Finding a target volume per atom for SiBPN4 (R3) by varying the biaxial strain in the (10-10) plane

Our question is simple to state: what biaxial strain in the (10-10) plane brings the volume per atom of SiBPN4 (R3) to 12.5 Å³, to within 0.1 Å³? Calculations with optPBE-vdW in VASP 6.6.1 will tell us. Runs are available at 0, +1.5, +3 and +4.5 % and at no other settings.

Our starting point is 0 %, which gives 12.0 Å³.

Our current value is too low. Because stretching a crystal usually gives it more volume, the next run uses +3 %, and the result is 12.5 Å³. We are now close enough to the target of 12.5 Å³, and the search is complete after two runs.